## The biaxial strain in the (10-10) plane at which AuSn (NiAs type) reaches a chosen Fermi velocity

At which biaxial strain in the (10-10) plane does AuSn (NiAs type) have a Fermi velocity of 11.30 ×10⁵ m/s, within 0.02 ×10⁵ m/s? To find out, we run PBE calculations in CP2K at several settings. The geometries were taken from an earlier relaxation with r2SCAN, a method different from the one used here. Here the available settings are 0, +1, +2 and +3 %, and results exist for no others.

We begin at +1 % and obtain 11.23 ×10⁵ m/s. Since the result is too low and a single point gives no direction, a second run at +3 % is needed. It yields 10.94 ×10⁵ m/s.

That step went the wrong way, so the next run is at 0 %, in the opposite direction, and gives 11.29 ×10⁵ m/s. Since this lies within the tolerance of the target value, we stop here, having made three runs in total.